**Searching among films that contain silicon for a chosen ionisation energy**

The aim of this search is to find which of 10 films that contain silicon has an ionisation energy of 4.64 eV, within 0.10 eV. The ionisation energy is calculated with PBE in SIESTA 5.4.2 for one candidate at a time. The crystal structures were not relaxed with the method used for the properties but, in a preceding step, with PBEsol. Earlier calculations provide the band gap of each candidate, and the table below summarises them.

| candidate | crystal structure | film | band gap (eV) |
|---|---|---|---|
| TiSiC2(11-20) | R3m | 7.9 Å | 0.67 |
| SnSiO4(010) | Cmmm | 12.9 Å | 1.48 |
| ZnSiAs2(110) | I-42d | 7.9 Å | 0.63 |
| Si2GeSnC2(11-20) | P3m1 | 5.2 Å | 0.00 |
| Si3GeSnC3(11-20) | R3m | 6.7 Å | 0.23 |
| Si2Ge3Sn(100) | I-4m2 | 6.1 Å, H-capped | 1.14 |
| Si3GeSn2(100) | Imm2 | 6.1 Å, H-capped | 1.16 |
| ZnSiN2(100) | Pna2_1 | 5.2 Å | 2.43 |
| SiGe(010) | Imm2 | 6.5 Å, H-capped | 0.85 |
| SiCO4(110) | C222_1 | 4.4 Å | 6.33 |

For films that contain silicon, it is known from earlier results that the band gap and the ionisation energy mostly rise together: those with a larger band gap tend to have a higher ionisation energy. This served as a guide in choosing.

As a starting point, SnSiO4(010) is calculated, giving an ionisation energy of 7.22 eV.

As this is above the target, the next candidate is Si2GeSnC2(11-20), whose band gap of 0.00 eV is smaller. Its calculation yields 4.40 eV.

The last two results define a straight line that reaches the target at a band gap of about 0.13 eV. Of the candidates not yet calculated, Si3GeSnC3(11-20) (0.23 eV) is closest, and its result is 4.43 eV.

With the result too low, TiSiC2(11-20) is chosen next for its larger band gap of 0.67 eV. It gives 3.94 eV.

Against the rule of thumb, TiSiC2(11-20) lies further from the target than the previous candidate. Evidently the band gap is not all that counts, and further candidates are considered. Since the result lies below the target, the next candidate should have a larger band gap. This is Si3GeSn2(100), with 1.16 eV, and its calculation gives 4.58 eV.

At 4.58 eV, Si3GeSn2(100) falls within the tolerance, and it is taken as the answer. In all, five runs were needed.